The band gap is to be calculated with HSE03 in the unnamed plane-wave code, one crystal at a time, until one of 8 crystals of space group Cmmm that contain oxygen is found with a value of 3.4 eV, within 0.1 eV. The geometries come from a prior relaxation with PBE, a method other than the one used for the properties.

Known values of the mean atomic mass for the candidates are as follows.

\begin{tabular}{lr}
\hline
candidate & mean atomic mass (u) \\
\hline
SiGeO4 & 27 \\
Ba2SrTi3O9 & 43 \\
MgZnO2 & 30 \\
W2MoO9 & 51 \\
BiSbSe2O2 & 87 \\
Ge3PbO8 & 46 \\
PbC3O8 & 31 \\
TaBiSe2O2 & 97 \\
\hline
\end{tabular}

Among crystals of space group Cmmm that contain oxygen, a higher mean atomic mass has mostly gone together with a smaller band gap in earlier results. The search uses this as a guide. Candidate 1 is Ba2SrTi3O9, giving 2.9 eV. The result lies below the target, which points to a lower mean atomic mass. The next candidate is PbC3O8, with 31 u, and it gives 0.0 eV. With PbC3O8 the value moved away from the target, contrary to the rule of thumb. The mean atomic mass evidently does not decide everything, and the search goes on. Since the value is too low, the next crystal should have a lower mean atomic mass. The choice is SiGeO4, at 27 u, and it yields 4.4 eV. The value is too high. We move to a higher mean atomic mass and take MgZnO2 (30 u), which gives 3.4 eV. With this the search is complete. This crystal meets the target of 3.4 eV within the tolerance.